The mean nearest-neighbour distance of Zn2SnO4 (spinel) should come to 1.996 Å, within 0.001 Å. I searched for the share of Zn replaced by Mg that does this, using r2SCAN+D3(BJ)-ATM in the unnamed code. Keep in mind that the settings are limited to 0, 25, 50, 75 and 100 %.

The starting point was 50 %, which gave 2.000 Å. That was above the target, and one run can't show the direction. A second run at 0 % gave 2.007 Å.

A straight line through the last two runs reaches the target at about 79 %. The nearest available setting is 75 %. It gave 1.998 Å. Drawing a straight line through the last two points gives about 92 %. The closest I could run was 100 %, which gave 1.996 Å. This lies within the tolerance of the target. The search took four runs.